Which of 12 crystals of space group R3m that contain sulfur has a minimum direct gap of 1.86 eV, within 0.07 eV? To find out, I calculated the minimum direct gap for one candidate at a time. I used rev-vdW-DF2 in VASP 6.6.1.

The table below lists the formation energy of each candidate. These values come from earlier calculations.

| candidate | formation energy (eV/atom) |
|---|---|
| Al2SeS | -0.8635 |
| Ge2BiSb3S8 | -0.3474 |
| ZnIn2S4 | -0.6714 |
| Ge2Bi2Te4S | -0.1588 |
| GeSb2S4 | -0.3299 |
| MgZnSeS | -1.1141 |
| InGeBiS4 | -0.4731 |
| PbSnS2 | -0.3907 |
| SrGeS3 | -0.7450 |
| WS2 | -0.9682 |
| NaGaSeS | -0.8179 |
| MgHgS2 | -0.7319 |

The choice of candidate follows earlier results. For crystals of space group R3m that contain sulfur, the minimum direct gap mostly falls as the formation energy rises.

The first candidate is PbSnS2. Its minimum direct gap comes out as 0.90 eV. Since the value is too low, the search moves to a lower formation energy. The next candidate is MgHgS2, with -0.7319 eV/atom. It gives 0.60 eV. The result for MgHgS2 is further from the target than before. The rule of thumb predicted the opposite. So the formation energy does not explain everything. The search continues from here. Since the value is too low, the search moves to a lower formation energy. The next candidate is WS2, with -0.9682 eV/atom. It gives 1.88 eV. This crystal meets the target. No further candidates need to be checked.